The question here is at which biaxial strain in the (0001) plane the density of SrAu2 (P6/mmm) reaches 10.270 g/cm³, within 0.005 g/cm³. Calculations with PBE in VASP are used to answer it. Runs are possible at -1.5, -1, -0.5 and 0 % and at no other setting.

Starting at -0.5 %, the calculation gives 10.220 g/cm³. So far the result is too low. It is known that stretching a crystal usually lowers its density, and this points to -1 % as the next setting. That run gives 10.246 g/cm³.

Drawing a straight line through the last two results gives about -1.46 % for the target. The closest setting that can be run is -1.5 %. It gives 10.270 g/cm³. That result is close enough to 10.270 g/cm³, and the search stops.